### Mean nearest-neighbour distance of SiGe (P3m1) as a function of strain along [0001] under uniaxial stress

We look for the strain along [0001] under uniaxial stress at which SiGe (P3m1) has a mean nearest-neighbour distance of 2.3909 Å. A deviation of up to 0.0008 Å is accepted. Each run is a Tersoff calculation with LAMMPS. Runs are only possible at -0.75, 0, +0.75 and +1.5 %.

Run 1 is at 0 % and gives 2.3858 Å. So far the result is too low. From physics, stretching a crystal usually moves its atoms apart. The next setting is chosen on the side this points to. +0.75 % gives 2.3907 Å. That is within the tolerance of the target. The search ends here.